### Searching crystals that contain carbon for a chosen Young's modulus

Our target is a Young's modulus of 213 GPa, with a tolerance of 7 GPa, somewhere among 11 crystals that contain carbon. We calculate the candidates one by one with MACE-MPA-0 in MACE. For each candidate, the formation energy is already available from earlier calculations. The values are as follows.

```
candidate   structure  formation energy (eV/atom)
Si6SnC          P-42m                       0.245
Si6Ge2SnC3         Cm                       0.330
HfTa3P2C2        P3m1                      −0.593
Ta2NbVC2N2       P3m1                      −0.592
V3CN2            Amm2                      −0.584
AuPd5C2            C2                       0.335
Ta2V3CN4         P3m1                      −0.778
Hf4P3C           Pmmm                      −1.128
HfCrCN         P4/mmm                      −0.809
Nb4CS2N         P-3m1                      −0.908
VMoSiC           P3m1                      −0.209
```

To choose the next candidate, the workflow relies on earlier results for crystals that contain carbon: in these, a higher formation energy mostly comes with a lower Young's modulus.

We start with Si6SnC, which gives 70 GPa. The target lies above this result, so the search continues with V3CN2, which has a lower formation energy of −0.584 eV/atom. It yields 211 GPa. Its result is within the tolerance, so the search stops here with this crystal as the answer.